Goal: the share of N replaced by C that brings the lattice parameter a of HfMoN2 (P-6m2) to 3.0074 Å, within 0.0004 Å. Each run is a calculation with PBE in VASP. The setup allows runs at 0, 5.56, 12.5 and 25 %, with no settings in between or beyond these.

First run: at 0 %, the value is 3.0046 Å. The starting point was the extreme setting, and the value it produced was too low. Because no setting lies further out, the remaining candidates are all on one side. Running 12.5 % gives 3.0087 Å. From the last two runs, a linear estimate gives 8.5 %. The closest setting available is 5.56 %, and it gives 3.0072 Å. The target of 3.0074 Å is now met within the tolerance, so the search ends after three runs.